This search covers 9 crystals with the half-Heusler structure and targets a density of 8.865 g/cm³ within 0.200 g/cm³. The density is calculated for each candidate in turn, with PBEsol in VASP.

We list the known mean atomic mass for each candidate here.

```json
[
  {"candidate": "HfSeO", "mean atomic mass (u)": 91.2},
  {"candidate": "LiCdBi", "mean atomic mass (u)": 109.4},
  {"candidate": "TiRhSb", "mean atomic mass (u)": 90.8},
  {"candidate": "TiPdSi", "mean atomic mass (u)": 60.8},
  {"candidate": "ZnGaSb", "mean atomic mass (u)": 85.6},
  {"candidate": "TiIrAs", "mean atomic mass (u)": 105.0},
  {"candidate": "PtReSb", "mean atomic mass (u)": 167.7},
  {"candidate": "LiHgN", "mean atomic mass (u)": 73.8},
  {"candidate": "ZrPdSi", "mean atomic mass (u)": 75.2}
]
```

In earlier results for crystals with the half-Heusler structure, candidates with a higher mean atomic mass were mostly those with a higher density. This informs which one we try next.

Our first calculation, for PtReSb, yields 14.315 g/cm³.

The value is above the target. The next candidate should have a lower mean atomic mass. TiIrAs has 105.0 u, and it gives 10.318 g/cm³.

A linear estimate from the last two points suggests a mean atomic mass near 82.2 u. Of those left, ZnGaSb, at 85.6 u, comes closest and yields 6.279 g/cm³.

A straight line through the last two results puts the target at a mean atomic mass of about 98.0 u. The closest remaining candidate is HfSeO (91.2 u), which gives 8.913 g/cm³.

This crystal fits the search, and no further candidates need to be checked.